The task is to find, among 10 crystals that contain lead, a crystal whose Fermi velocity is 4.25 ×10⁵ m/s, within 0.30 ×10⁵ m/s. Each candidate is calculated in turn with optB86b-vdW as implemented in VASP.

For each candidate, the mean nearest-neighbour distance from earlier calculations is given in the table below.

```
candidate	mean nearest-neighbour distance (Å)
GePb2C (R3m)	2.45
Zn2SnPb (Pm)	2.77
SiPb3 (R3m)	2.78
GaPb (CsCl type)	3.20
In3Pb (Cmmm)	3.31
LiPb (Fd-3m)	3.20
VGe2Pb (P4/mmm)	2.62
GaPb (I-4m2)	2.95
GaPb (R-3m)	3.22
GePb (zinc blende)	2.78
```

For crystals that contain lead, earlier results indicate that the Fermi velocity is mostly higher when the mean nearest-neighbour distance is larger. The search makes use of this.

Starting with SiPb3, we obtain a Fermi velocity of 5.95 ×10⁵ m/s. The result lies above the target. Moving to a smaller mean nearest-neighbour distance, we calculate VGe2Pb (mean nearest-neighbour distance 2.62 Å) and find 4.30 ×10⁵ m/s. This value agrees with the target of 4.25 ×10⁵ m/s within the tolerance, so this crystal is the one looked for.